Which of the crystals of three elements reaches a given Debye temperature

Which of 11 crystals of three elements has a Debye temperature of 384 K, within 10 K? We calculate the Debye temperature with PET-MAD-S 1.6 in UPET 0.3.1, one candidate after another.

Each candidate comes with a known mean atomic mass, collected in the table below.

```
candidate  structure  mean atomic mass (u)
Na2CdGe        F-43m                 57.75
HfTaMo4         Cmmm                123.87
Al2AsP         P-3m1                 39.96
HfRu2N3        P-3m1                 70.44
Hf2MoN3        P-3m1                 82.49
CaSiF6         Fm-3m                 22.77
RbSnAs        P6_3mc                 93.03
Si3Ge5Sn4         Cm                 76.85
NaAuTe      P6_3/mmc                115.85
Ga4N3F3           C2                 37.79
Ta2AsP         P-6m2                116.95
```

Among crystals of three elements, a higher mean atomic mass mostly goes with a lower Debye temperature, according to earlier results. The search uses this to pick the next candidate. The search starts at Na2CdGe, whose Debye temperature is 238 K. The result is too low. A lower mean atomic mass points to CaSiF6, with 22.77 u, and the calculation gives 454 K. From a linear estimate through the last two results, the target lies at a mean atomic mass of about 34.11 u. The closest remaining crystal, Ga4N3F3 (37.79 u), gives 515 K. Contrary to the rule of thumb, Ga4N3F3 takes the result further from the target, which shows that the mean atomic mass is not all that counts. Since the result is too high, the next candidate has a higher mean atomic mass. We choose Al2AsP (39.96 u) and obtain 392 K. The result matches the target within the tolerance, which identifies this crystal as the one sought.